# Target Young's modulus of Zn2SiGeN4 (P2_1) and the corresponding share of Zn replaced by Mg

This memo sets out a search for the share of Zn replaced by Mg giving Zn2SiGeN4 (P2_1) a Young's modulus of 249.2 GPa within 0.8 GPa, using PET-OMat-S calculations in UPET. The settings that can be calculated are 25, 50, 75 and 100 %. Values in between cannot be run.

We began at 100 %, which gives 238.4 GPa. Starting from an extreme setting produced a value that is too low, so every remaining candidate lies on the opposite side. Running 75 % next yields 244.0 GPa. A straight line through the last two runs suggests 52 %. The nearest setting that can be used is 50 %, giving 248.8 GPa. That lies within tolerance, and no further runs are needed.

A complete record of the runs, in order of execution, is given in the table below.

| share replaced (%) | Young's modulus (GPa) |
|---|---|
| 100 | 238.4 |
| 75 | 244.0 |
| 50 | 248.8 |